Protocol: the biaxial strain in the (001) plane needed for a target volume per atom of ScNiBi (half-Heusler)

At which biaxial strain in the (001) plane does the volume per atom of ScNiBi (half-Heusler) come to 19.88 Å³, within 0.03 Å³? I settle this with PBE calculations in GPAW. My calculations are restricted to the settings -2.4, -1.6, -0.8 and 0 %, so I cannot evaluate any value in between.

The first run, at 0 %, gives 20.35 Å³. So far the value is too high. It is known that stretching a crystal usually gives it more volume. I therefore choose −1.6 % as the next setting and obtain 19.90 Å³. This is close enough to 19.88 Å³, so no further run is needed.